For SnSe2 (rutile), the aim is a density of 7.39 g/cm³, within 0.10 g/cm³, and the pressure needed for it is sought through calculations with PBEsol in the unnamed plane-wave code. Runs could be performed at -2, -1, 0, 0.9, 2.1, 4.5, 9, 15, 22.5 and 30 GPa and at no other settings.

A first calculation at 0 GPa gives 5.59 g/cm³. The value so far was too low. Since pressure raises the density, the next run moved to 4.5 GPa, which gave 6.01 g/cm³.

On a straight line through the two latest results, the target falls at about 19.29 GPa, and the run at 22.5 GPa, the nearest available setting, gives 7.07 g/cm³. By a linear estimate from the last two runs, the target lies at about 27.93 GPa. At 30 GPa, the nearest setting available, the value is 7.40 g/cm³. Since this is within the tolerance of the target value, the search was complete after four runs.